To find which of 9 bismuth-doped crystals came to a substitution energy of 1.347 eV, within 0.200 eV, candidates were calculated singly in VASP with PBEsol. Earlier calculations had given the distance to the site's neighbours for each candidate, listed in the table below.

| candidate | crystal structure | defect | mean distance to neighbours (Å) |
|---|---|---|---|
| CaCuO2 | P4/mmm | Bi-doped, cell of 32 atoms | 2.490 |
| Si3Sn3N8 | P-6 | Bi-doped, cell of 28 atoms | 2.164 |
| Si2GeSn | P-4m2 | Bi-doped, cell of 32 atoms | 2.712 |
| Cu2ZnSnS4 | I-42m | Bi-doped, cell of 32 atoms | 2.624 |
| TaNbW2C4 | P3m1 | Bi-doped, cell of 32 atoms | 2.411 |
| MgSnSb2 | R3m | Bi-doped, cell of 28 atoms | 3.033 |
| Mg3Cu2As2Te | P4/mmm | Bi-doped, cell of 32 atoms | 2.816 |
| Hf3N4 | Fd-3m | Bi-doped, cell of 28 atoms | 2.201 |
| InSb | zinc blende | Bi-doped, cell of 32 atoms | 2.888 |

For bismuth-doped crystals, earlier results indicated that the substitution energy was mostly lower where the distance to the site's neighbours was larger. This rule guided the search.

The calculation for Bi-doped TaNbW2C4, the starting candidate, gave 7.699 eV. Since the value exceeded the target, the next candidate was Bi-doped MgSnSb2, with a larger distance to the site's neighbours of 3.033 Å. Its result was 0.489 eV. The straight line through the last two points reached the target at a distance to the site's neighbours near 2.959 Å. The next candidate was therefore Bi-doped InSb, whose distance to the site's neighbours is 2.888 Å. It gave 0.283 eV. For Bi-doped InSb, the result departed from the target in spite of its distance to the site's neighbours, so the rule of thumb did not fully hold. To raise the value, Bi-doped Mg3Cu2As2Te was calculated next, its distance to the site's neighbours being 2.816 Å and thus smaller. The result was 1.421 eV. This crystal matched the target of 1.347 eV, and the search was ended after four runs.